# Selecting crystals of 5 elements by their shear modulus

The aim was to find which of 17 crystals of 5 elements has a shear modulus of 14.8 GPa, within 3.0 GPa. Candidates were calculated one after another using MACE-MPA-0 in MACE 0.3.16. The table below lists the formation energy of each candidate, taken from earlier calculations.

| candidate | formation energy (eV/atom) |
|---|---|
| Cs2Rb2CuIrC4 (P3m1) | 0.1019 |
| Ba4ZrTiSn2O12 (I4/mmm) | -2.8103 |
| HfCd2Cu4SnS8 (Amm2) | -0.5891 |
| Al3InSbAs2P (Pmm2) | -0.3535 |
| Al2In2CdHgO8 (Pm) | -1.9027 |
| BaSrZrRuO6 (F-43m) | -2.6510 |
| CaHfTiPbO6 (Pm) | -2.9786 |
| BaSrZrSnO6 (P4/nmm) | -2.8479 |
| YSc3Ga3In2P9 (P31m) | -0.5846 |
| NaLi2C3N3O3 (Cm) | -1.1011 |
| BaSrTiNbO6 (Pmmm) | -3.0913 |
| Zn3Al2GaIn3O12 (Cm) | -2.0561 |
| Zn2Cd2GeSn3O12 (R3) | -1.6138 |
| ZnAl2Ga2CdO8 (C2/m) | -2.1247 |
| TaNb4VC2N4 (Cm) | -0.7384 |
| TiSi2GeN4O2 (P1) | -1.4409 |
| AlGaInSb2As (C2) | -0.1914 |

Among crystals of 5 elements, a higher formation energy mostly goes with a lower shear modulus, according to earlier results. We use this to guide the search. The first candidate was TiSi2GeN4O2, with a shear modulus of 50.8 GPa. The last result exceeded the target. We therefore moved to a higher formation energy and calculated AlGaInSb2As (-0.1914 eV/atom), obtaining 23.5 GPa. To lower the result, the next candidate needed a higher formation energy. Cs2Rb2CuIrC4, with 0.1019 eV/atom, gave 14.3 GPa. The target was reached with Cs2Rb2CuIrC4, at 14.3 GPa.